Of 12 point defects in crystals that contain nitrogen, the one whose substitution energy equals 7.14 eV to within 0.30 eV is to be identified. Calculations are done singly, with PBEsol using VASP. The table below lists the change in volume per atom of the candidates, taken from previous calculations.

\begin{tabular}{lrrr}
\hline
candidate & crystal structure & defect & change in volume (\%) \\
\hline
ZrTiCN & P4mm & B-doped, cell of 32 atoms & 0.63 \\
AlBN2 & P-4m2 & In-doped, cell of 32 atoms & 2.85 \\
HfTi3N2 & Amm2 & C-doped, cell of 24 atoms & 0.74 \\
SrMg2N2 & P4mm & C-doped, cell of 40 atoms & 0.96 \\
WN & P6\_3mc & V-doped, cell of 32 atoms & -0.91 \\
Ta5NbN6 & Pmm2 & O-doped, cell of 24 atoms & 0.15 \\
NaCNO & R3m & P-doped, cell of 32 atoms & 5.88 \\
Ti3InN4 & Pm-3m & O-doped, cell of 32 atoms & 0.69 \\
Nb2VCN2 & P-6m2 & Bi-doped, cell of 24 atoms & 5.93 \\
Sc3In2N5 & C2/m & O-doped, cell of 30 atoms & 0.02 \\
Ga2CuSiN4 & P-6m2 & Al-doped, cell of 32 atoms & 1.32 \\
ScInN2 & P4/mmm & Si-doped, cell of 32 atoms & -1.94 \\
\hline
\end{tabular}

For point defects in crystals that contain nitrogen, previous results indicate that the substitution energy is mostly higher when the change in volume per atom is larger. This is used to order the candidates.

For C-doped SrMg2N2, the first candidate, the calculation gave 3.65 eV.

As the value is too low, the search moved to a larger change in volume per atom, choosing In-doped AlBN2 (2.85 %). The calculation gave 4.54 eV.

Too low. Following the rule of thumb, P-doped NaCNO was chosen next for its larger change in volume per atom of 5.88 %, and it gave 2.28 eV.

The result for P-doped NaCNO moved away from the target, contrary to the rule of thumb. The change in volume per atom is evidently not the sole factor. The search continues. As the value is too low, the search moved to a larger change in volume per atom, choosing Bi-doped Nb2VCN2 (5.93 %). The calculation gave 7.08 eV.

This identifies the crystal in question, and no further candidates were examined.